The task is to find a crystal with a density of 14.2 g/cm³ among 12 crystals that contain nitrogen. A result within 0.4 g/cm³ counts. We run vdW-DF-cx in VASP, one candidate at a time.

Each candidate's mean atomic mass is known in advance. The table gives it:

| candidate | structure | mean atomic mass (u) |
|---|---|---|
| InN | wurtzite | 64.4 |
| InAlN2 | R-3m | 42.5 |
| NbN | P-62m | 53.5 |
| TaN | P-62m | 97.5 |
| SiGe5N8 | R-3m | 35.9 |
| HfN | NiAs type | 96.2 |
| Y2Sc2InN5 | C2/m | 45.3 |
| VN | P-62m | 32.5 |
| AlWN2 | P3m1 | 59.7 |
| TaN | WC type | 97.5 |
| LiN3 | C2/m | 12.2 |
| Sc2AlN3 | I4/mmm | 26.5 |

In earlier results for crystals that contain nitrogen, mean atomic mass and density mostly rise together. So we pick candidates by their mean atomic mass.

Our first calculation is for TaN (WC type). It gives 15.1 g/cm³. Too high, so the next pick has a lower mean atomic mass. That is InN, at 64.4 u, and it comes out at 6.8 g/cm³. A linear estimate gives a mean atomic mass of about 93.9 u. We choose HfN, whose mean atomic mass of 96.2 u is the closest remaining. The calculation gives 14.0 g/cm³. This crystal meets the target, 14.2 g/cm³, and we stop after three runs.